Searching among crystals of space group Cmcm for a given bulk modulus

With r2SCAN+rVV10 in the unnamed plane-wave code, the bulk modulus of 8 crystals of space group Cmcm is calculated in turn to find one within 4.00 GPa of 39.85 GPa.

Earlier calculations give the mean nearest-neighbour distance of each candidate:

```
candidate,mean nearest-neighbour distance (Å)
HfTe5,2.88
MoSe3,2.39
WSe3,2.38
Si,2.34
ZrTe5,2.88
SiPbO3,1.94
SnPbO3,2.16
PbGeO3,2.03
```

Among crystals of space group Cmcm, a larger mean nearest-neighbour distance mostly goes with lower values of bulk modulus, according to earlier results. The search uses this. Calculated first, PbGeO3 gives 123.06 GPa. This is more than the target, which points toward a larger mean nearest-neighbour distance. HfTe5, with 2.88 Å, gives 25.08 GPa. Too low. Moving to a smaller mean nearest-neighbour distance, the next candidate is MoSe3 (2.39 Å), which yields 39.61 GPa. Being close enough to 39.85 GPa, this crystal ends the search.